The question here is which pressure brings the lattice parameter a of Cd4Te3Se (R3m) to 4.480 Å, within 0.009 Å. I ran PBE in Quantum ESPRESSO 7.5 to find it. The available runs cover 0, 2, 4 and 6 GPa and nothing in between.

The run at 0 GPa comes out at 4.616 Å. At this point the value was too high, and it is known that pressure usually shortens the lattice parameters. Following that, I tried 4 GPa, which gave 4.482 Å. That is within the tolerance, so I ended the search here after two runs.